**Finding the pressure that gives Y (hcp) a chosen volume per atom**

This section searches for the pressure that brings the volume per atom of Y (hcp) to 16.49 Å³, to within 0.90 Å³, using PBE calculations in the unnamed plane-wave code. Only the settings -1, 0, 3 and 75 GPa are available for runs.

Starting at 0 GPa, the calculation gives 32.87 Å³. Here the value is too high, and pressure lowers the volume per atom. This points to 3 GPa as the next setting, which yields 30.74 Å³.

The last step went the right way but not far enough, so the next run is at 75 GPa, further on. It gives 16.43 Å³. This meets the target of 16.49 Å³ within the tolerance, and no further runs are needed.

The following table records each of these runs in sequence, from the first to the last.

| pressure (GPa) | volume per atom (Å³) |
|---|---|
| 0 | 32.87 |
| 3 | 30.74 |
| 75 | 16.43 |